Here the goal is a lattice parameter a of 8.3687 Å for AlCuIr (C2/m), within 0.0030 Å, and the setting to vary is pressure. All runs use PET-MAD-S 1.6 in UPET. The available runs are at 0, 2, 4 and 8 GPa, and computing at any other setting was not possible.

A first run at 2 GPa yields 8.3830 Å. Here the physics helps: pressure usually shortens the lattice parameters. With the current value too high, the search moves to 8 GPa, giving 8.3391 Å. Based on a straight line through the previous two runs, about 4.0 GPa should do it. Running at 4 GPa, the nearest option, gives 8.3680 Å. That matches 8.3687 Å within tolerance, so the search is done.